This study searches 10 crystals of the Cu3Au type that contain nickel for a minimum optical phonon frequency of 100.76 cm⁻¹ within 2.00 cm⁻¹. Each candidate is evaluated in turn with MACE-MPA-0 as implemented in MACE.

Previously computed values of the volume per atom are collected for all candidates in the following table.

| candidate | volume per atom (Å³) |
|---|---|
| FeNi3 | 11.16 |
| YNi3 | 14.51 |
| InNi3 | 13.08 |
| NiAg3 | 16.28 |
| NiMo3 | 14.44 |
| Ni3Ge | 11.44 |
| NiW3 | 14.61 |
| Ni3Pd | 12.13 |
| Ni3Au | 12.67 |
| GaNi3 | 11.48 |

Previous results for crystals of the Cu3Au type that contain nickel reveal an inverse correlation: those with a larger volume per atom mostly exhibit a lower minimum optical phonon frequency. This informs the order of evaluation.

The first candidate, NiMo3, gives a minimum optical phonon frequency of 119.55 cm⁻¹.

Since the result lies above the target, the next candidate should have a larger volume per atom. The choice is NiAg3 (16.28 Å³), giving 101.36 cm⁻¹.

This crystal thus satisfies the target, and the search ends after two runs in total.